# A worked example: strain along [001] under uniaxial stress and the birefringence of MgSe (rock salt)

Here we search for one setting. What strain along [001] under uniaxial stress brings the birefringence of MgSe (rock salt) to 0.000? We accept any result within 0.001. The runs use the unnamed code with r2SCAN. The answer must come from the settings we can actually run. Those are 0, +1.2, +2.4 and +3.6 %, and only those.

Run one, at +3.6 %, gives 0.024.

We started at the extreme setting. The value was too high. So we can only move in one direction, and +1.2 % comes next. It gives 0.008.

Draw a straight line through the last two runs. It reaches the target at about 0.0 %. The nearest available setting is 0 %. It gives 0.000.

The result lies within the tolerance. The search is over after three runs.

All runs are collected in the following table. They appear in the order in which they were done.

| strain (%) | birefringence, extraordinary less ordinary index |
|---|---|
| 3.6 | 0.024 |
| 1.2 | 0.008 |
| 0 | 0.000 |